Task: which of 17 crystals of two elements has a volume per atom of 13.54 Å³, within 1.00 Å³? We calculate the volume per atom with rSCAN in GPAW, one candidate at a time. For every candidate, the mean atomic mass is known in advance. Here it is.

| candidate | structure | mean atomic mass (u) |
|---|---|---|
| GeC | P6_3mc | 42.3 |
| YF3 | ReO3 type | 36.5 |
| GaAs | R-3m | 72.3 |
| Ge3C5 | P-43m | 34.7 |
| LuRu | CsCl type | 138.0 |
| TaAl | WC type | 104.0 |
| MgTe2 | Pa-3 | 93.2 |
| SnC | rock salt | 65.4 |
| In2Se | Pn-3m | 102.9 |
| MgO | CsCl type | 20.2 |
| RhSn2 | fluorite | 113.4 |
| Li3Sb | Fm-3m | 35.6 |
| TiC | zinc blende | 29.9 |
| BiTe | rock salt | 168.3 |
| ZnTe | rock salt | 96.5 |
| MgO | zinc blende | 20.2 |
| CoSi | P2_13 | 43.5 |

Among crystals of two elements, the volume per atom is mostly larger where the mean atomic mass is higher. This is known from earlier results. We choose candidates with it in mind. Candidate 1 is BiTe. We get a volume per atom of 33.95 Å³. The value is above the target. So the next crystal should have a lower mean atomic mass. MgTe2 has 93.2 u, and it gives 29.61 Å³. Too high. We move to a lower mean atomic mass and choose Ge3C5, whose mean atomic mass is 34.7 u. The result is 10.18 Å³. We draw a straight line through the last two results. It points to a mean atomic mass of about 44.8 u. The closest remaining crystal is CoSi (43.5 u). Its result is 10.62 Å³. The value is below the target. So the next crystal should have a higher mean atomic mass. SnC has 65.4 u, and it gives 13.29 Å³. This is the crystal we were looking for.